At what pressure does the band gap of MgSnS2 (P4/nmm) reach 0.92 eV, within 0.01 eV? We answer this with HSE06@PBE calculations in GPAW 26.7.0. The calculations start from structures that had been relaxed with r2SCAN+rVV10. Runs are limited to 0, 2, 4 and 6 GPa, and no intermediate settings are available.

A first calculation is made at 0 GPa and gives 0.99 eV. At the extreme setting used first, the value was too high. Settings on one side are therefore the only ones left, and 4 GPa was tried next. It gave 0.92 eV. The deviation from the target is now within the tolerance. In all, two runs were made.